Finding a target Debye temperature among crystals that contain copper

This entry searches 11 crystals that contain copper for a Debye temperature of 391.25 K, within 7.00 K. Each candidate is calculated in turn with PET-OMat-S in UPET.

Below is the volume per atom for every candidate. These values were calculated earlier.

| candidate | volume per atom (Å³) |
|---|---|
| Y4Mg2Ni2CuAg (Amm2) | 21.72 |
| NiCu3Pt2Ir3 (P31m) | 13.66 |
| AlCu4Ag3 (Pmm2) | 14.44 |
| Al4CoNiCu2 (P4/mmm) | 12.50 |
| CoNi2Cu4Ir (Pm) | 11.88 |
| ZnCuP (half-Heusler) | 15.22 |
| Hf2CoCuGe2 (R3m) | 17.04 |
| CuAu2Sn3 (Cm) | 22.40 |
| AlCoCu (P3m1) | 12.39 |
| Co2Ni3Cu3 (P-4m2) | 11.16 |
| AlCu12Sn3 (P-6m2) | 13.95 |

The choice is guided by earlier results for crystals that contain copper. In these, a larger volume per atom mostly comes with a lower Debye temperature.

1. The first candidate is NiCu3Pt2Ir3. Its Debye temperature comes out at 331.91 K.
2. Below the target. The search turns to Co2Ni3Cu3, whose volume per atom is 11.16 Å³, a smaller value. Its result is 424.65 K.
3. By a straight line through the last two results, the target lies at a volume per atom of about 12.06 Å³. Among those not yet calculated, CoNi2Cu4Ir is closest, with 11.88 Å³. Its result is 369.74 K.

Search closed without a match after three runs. The results so far and the search rule put the wanted volume per atom between 11.16 Å³ and 11.88 Å³. No untried candidate has a volume per atom in that interval. The closest result was that of CoNi2Cu4Ir, at 369.74 K.